Task: find the thickness of a film with (10-10) faces at which the ionisation energy of AlAs (wurtzite) reaches 5.22 eV, within 0.01 eV. Calculations use PBE+D3(BJ) in PySCF 2.15.1. Geometry relaxation was done with a different method, PBE, before these calculations. We can run at 3.5, 7, 10.5 and 14 Å and at no other setting.

Start at 10.5 Å. Result: 5.24 eV. Too high. The direction is not yet known. A probe at 7 Å gives 5.30 eV.

The change made it worse. We reverse and run at 14 Å. It gives 5.22 eV. The result is close enough to 5.22 eV. The search ends here, after three runs.